Our goal is a minimum direct gap of 1.46 eV, within 0.07 eV, among 11 crystals that contain sodium. We compute the minimum direct gap of one candidate after another with LDA in CP2K. The structures come from an earlier relaxation with PBEsol. The table lists the mean atomic mass of each candidate, which we already know.

```
candidate           mean atomic mass (u)
Na5AlSe2S2 (P2_1)                  36.40
Na3AsS4 (I-43m)                    34.02
NaLaTi2O6 (I-42m)                  35.36
K3NaCr2O8 (P-3m1)                  26.59
Na2TiO3 (C2/c)                     23.64
NaBiTe2 (R3m)                     121.79
Na3CuO3 (P4_2/mnm)                 25.79
Na4HgP2 (R-3m)                     50.64
NaBS2 (P2_1/c)                     24.48
NaSc2AgO4 (C2/m)                   35.60
NaYSn2O6 (P4/mmm)                  44.53
```

The choice follows a trend seen in earlier results for crystals that contain sodium. Those with a higher mean atomic mass mostly have a smaller minimum direct gap.

First we calculate K3NaCr2O8, which gives a minimum direct gap of 2.92 eV. The value is too high. Next comes Na4HgP2, whose mean atomic mass of 50.64 u is higher, and it gives 0.97 eV. We fit a straight line to the last two results and read off a mean atomic mass of about 44.60 u. Next is NaYSn2O6, whose mean atomic mass of 44.53 u is closest. It gives 1.98 eV. With a target of 1.46 eV, the results and the search rule bound the mean atomic mass below by 44.53 u and above by 50.64 u. No untried candidate lies within these bounds, so the search stops after three runs without a result. The closest result is that of Na4HgP2, 0.97 eV.